We want to find the strain along [1-100] under uniaxial stress at which the minimum direct gap of Ga4TeSe3 (P6_3mc) reaches 1.057 eV, within 0.010 eV. We answer this with calculations using HSE06@PBE in GPAW. The crystal structures were relaxed with rev-vdW-DF2 before these calculations. The runs are limited to 0, +0.5, +1 and +1.5 %.

We start at +1 %. The result is 0.987 eV. The result is too low. One run is not enough to show the direction. So we also run at 0 %, which gives 1.090 eV.

Fitting a straight line to the last two runs, we expect the target at about +0.32 %. We run at +0.5 %, as close as we can get. The result is 1.039 eV. The settings 0 % and +0.5 % are neighbours. The target of 1.057 eV lies between their results. Neither result is within the tolerance. The closest one is +0.5 %, with 1.039 eV. A straight line between the two results reaches the target at about +0.32 %.